### Elastic constant C44 of HfO2 (P4_2/nmc) as a function of pressure

The task is to find the pressure at which the elastic constant C44 of HfO2 (P4_2/nmc) reaches 46.5 GPa, within 1.0 GPa. r2SCAN calculations in VASP 6.6.1 provide the answer. We can run calculations only at 0, 2.5, 5 and 7.5 GPa.

We start at 0 GPa and obtain 20.9 GPa.

Because the first run sits at an end of the range and falls short, the search continues on the one remaining side. Setting 2.5 GPa follows and yields 30.3 GPa.

The straight line through the two latest runs hits the target at about 6.8 GPa. We take 7.5 GPa, the nearest setting, and obtain 46.0 GPa.

The run at 7.5 GPa returns 46.0 GPa, which meets the target of 46.5 GPa. We stop after three runs.